### Search among films that contain gold for a target work function

Aim: among 12 films that contain gold, find one with a work function of 4.7 eV (tolerance 0.1 eV). Each candidate is calculated in turn with LDA, using SIESTA 5.4.2. Mean nearest-neighbour distance for each candidate, from earlier calculations:

```
candidate            crystal structure                     film  mean nearest-neighbour distance (Å)
Mg3Ag3Au2(0001)                      –  10 Å, Mg at the surface                                 2.81
Ni3AuPt(100)                         –   8 Å, Au at the surface                                 2.46
Cu3Au3Si2(100)                       –   7 Å, Au at the surface                                 2.47
Cu3Au(111)                  Cu3Au type                    8.6 Å                                 2.55
ZnAuPd2(101)                         –   9 Å, Au at the surface                                 2.54
Y3Au2(100)                      P4/mbm                   12.1 Å                                 2.88
AlAuPt2(110)                         –   8 Å, Al at the surface                                 2.67
AuPd(110)                       P4/mmm                   12.0 Å                                 2.76
Cu3Au3Pb2Sb4(10-10)                  –  11 Å, Pb at the surface                                 2.68
Cu2AuSn3(100)                     C2/m                   10.9 Å                                 2.61
In3Ag3Au2(0001)                      –  10 Å, In at the surface                                 2.88
Na11Au4Bi5(110)                      –  13 Å, Au at the surface                                 2.99
```

Within films that contain gold, earlier results suggest that a larger mean nearest-neighbour distance mostly means a smaller work function. Candidates picked with that in mind.

Started with Y3Au2(100). Its work function comes out at 3.2 eV. Going to a smaller mean nearest-neighbour distance because the value is too low: Cu3Au(111), mean nearest-neighbour distance 2.55 Å, result 5.2 eV. From a linear estimate the target should lie at a mean nearest-neighbour distance of about 2.63 Å. The nearest candidate still untried is Cu2AuSn3(100), at 2.61 Å, which gives 4.4 eV. Search closed without a match. Going by the results so far and the rule used to guide the search, the crystal sought should have a mean nearest-neighbour distance between 2.55 Å and 2.61 Å, but none of the untried candidates falls in that range. Closest result: Cu2AuSn3(100), at 4.4 eV.